At which strain along [001] under uniaxial stress does the density of Ti2FeMo (P2/m) reach 7.08 g/cm³, to within 0.01 g/cm³? Calculations with PBE in Quantum ESPRESSO answer this. The available settings are -2, -1, 0, +1 and +2 %, and no others.

Starting at 0 %, the value comes out at 7.06 g/cm³. The value so far is too low. Since stretching a crystal usually lowers its density, the next setting is −2 %, on the side this points to. It gives 7.11 g/cm³.

The last two runs, joined by a straight line, point to about −0.8 %. The run is made at −1 %, the nearest setting, and gives 7.08 g/cm³. The result is within the tolerance. The search is complete after three runs.

Table of runs, in order of calculation.

```
strain (%)  density (g/cm³)
0                      7.06
−2                     7.11
−1                     7.08
```